Finding a crystal with a set net spin moment per atom among sheets that contain vanadium

The task is to find, among 8 sheets that contain vanadium, one whose net spin moment per atom is 0.093 μB, within 0.006 μB. Candidates are calculated one after another with LDA (VWN) in FLEUR MaX-R8.1. Before these calculations, the structures were relaxed with PBE+D3(BJ). For each candidate, the density of states near the Fermi level from earlier calculations is listed here.

\begin{tabular}{lrr}
\hline
candidate & form & DOS within 0.2 eV of the Fermi level (states/eV per atom) \\
\hline
HfVS4 & 2 layers & 0.55 \\
VAsBr & 2 layers & 1.03 \\
TiVTe4 & single layer & 0.70 \\
TaVTe4 & 2 layers & 0.70 \\
HfVTe4 & 2 layers & 0.58 \\
VTe2 & single layer & 0.85 \\
VSe2 & 4 layers & 0.77 \\
TiVS4 & single layer & 0.60 \\
\hline
\end{tabular}

The choice is guided by earlier results for sheets that contain vanadium, where a higher density of states near the Fermi level mostly went along with a smaller net spin moment per atom. We start with VAsBr. Its net spin moment per atom comes out as 0.000 μB. Because the result is too low, VTe2 is calculated next. Its density of states near the Fermi level of 0.85 states/eV per atom is lower, and it yields 0.096 μB. The value is within the tolerance, so the search ends with this crystal after two runs.